# A target band gap among crystals that contain titanium

The aim is a band gap of 1.73 eV, within 0.10 eV, among 12 crystals that contain titanium. Each candidate gets its own AM05 calculation in Quantum ESPRESSO.

Earlier calculations already give the mean nearest-neighbour distance of every candidate, listed below.

```
candidate                  mean nearest-neighbour distance (Å)
ZrTiO4 (F-43m)                                          1.8337
TiGaFeCo (F-43m)                                        2.4775
TiNbC2 (R-3m)                                           2.1768
TiTaN2 (P4/mmm)                                         2.1412
Ba2ZrTiO6 (Fm-3m)                                       2.1737
SrTiO3 (cubic perovskite)                               2.1118
BaTiO3 (R3m)                                            2.0513
TiTaN2 (P-3m1)                                          2.1585
TiSi2GeN4O2 (P1)                                        1.7092
HfTiN2 (P4/mmm)                                         2.1822
TiPtSi2 (Pmmm)                                          2.6011
TiO2 (P6_222)                                           1.8099
```

Within crystals that contain titanium, earlier results mostly pair a larger mean nearest-neighbour distance with a smaller band gap. The selection follows this.

Starting with TiNbC2, the result is 0.00 eV.

Too low. Next is ZrTiO4, which has a smaller mean nearest-neighbour distance (1.8337 Å), giving 3.96 eV.

The two most recent results, joined by a straight line, point to a mean nearest-neighbour distance of roughly 2.0269 Å. BaTiO3 (R3m), with 2.0513 Å, is the nearest remaining candidate, and its calculation gave 2.46 eV.

A linear estimate from the last two results places the target near a mean nearest-neighbour distance of 2.1572 Å. The closest remaining candidate is TiTaN2 (P-3m1) (2.1585 Å), which gives 0.00 eV.

The linear estimate from the last two results is a mean nearest-neighbour distance of about 2.0831 Å. Of the crystals left, SrTiO3, at 2.1118 Å, is nearest, and it gives 1.85 eV.

Too high. Next is TiTaN2 (P4/mmm), which has a larger mean nearest-neighbour distance (2.1412 Å), giving 0.00 eV.

All six runs are done, and the search stops without a crystal that meets the target of 1.73 eV. By the rule we followed and the values in hand, the mean nearest-neighbour distance should lie between 2.1118 Å and 2.1412 Å. Among the candidates not yet tried, none lies there. Best so far: SrTiO3, with 1.85 eV.